Using GPAW with PBE, we search for the biaxial strain in the (0001) plane at which the strain normal to the plane of ScFeBi2O6 (R3) equals -0.549 % within 0.060 %. Calculations are possible at -1, -0.5, +0.5 and +1 %, but not at any setting in between.

Starting at +0.5 %, we obtain -0.310 %. The current value is too high, and a crystal that is stretched in a plane usually gets thinner across it. This points towards +1 %, where the result is -0.576 %. That is within the tolerance, so the search finishes after two runs.